There are 9 films that contain selenium to choose from. We want one with an ionisation energy of 4.921 eV, give or take 0.060 eV. We calculate one candidate at a time with r2SCAN in the unnamed code.

The table below lists the mean nearest-neighbour distance of each candidate. These values come from earlier calculations.

| candidate | crystal structure | film | mean nearest-neighbour distance (Å) |
|---|---|---|---|
| Ag2SnTe2Se(010) | Cmc2_1 | 13.4 Å | 2.6749 |
| BaSe(110) | rock salt | 9.3 Å | 3.1675 |
| MgSn2Pb2Se5(100) | Imm2 | 8.3 Å | 2.7180 |
| Cd3Hg2SeS4(100) | I-4m2 | 6.3 Å | 2.5116 |
| Sn3TeSe3S2(110) | – | 8 Å, Te at the surface | 2.5958 |
| Ba2HfSe4(100) | I4/mmm | 12.8 Å | 2.7827 |
| MgCd5SeS5(10-10) | P31m | 18.6 Å | 2.4961 |
| Ag3PSe4(100) | Pmn2_1 | 3.9 Å | 2.3461 |
| Zn4CdTeSe4(11-20) | R3m | 4.1 Å | 2.4177 |

I used a trend from earlier results for films that contain selenium. In these, a larger mean nearest-neighbour distance mostly comes with a lower ionisation energy.

We start with Ba2HfSe4(100). The result is 4.566 eV. The result is below the target. The next candidate should have a smaller mean nearest-neighbour distance. We choose Ag2SnTe2Se(010), at 2.6749 Å. It gives 5.082 eV. We draw a straight line through the last two results. It meets the target at a mean nearest-neighbour distance of about 2.7085 Å. The nearest remaining crystal is MgSn2Pb2Se5(100) (2.7180 Å). Its result is 4.596 eV. The search ends here without a match. From the results so far and the search rule, the wanted crystal should have a mean nearest-neighbour distance between 2.6749 Å and 2.7180 Å. None of the untried candidates has a mean nearest-neighbour distance in this range. The closest result was that of Ag2SnTe2Se(010), with 5.082 eV.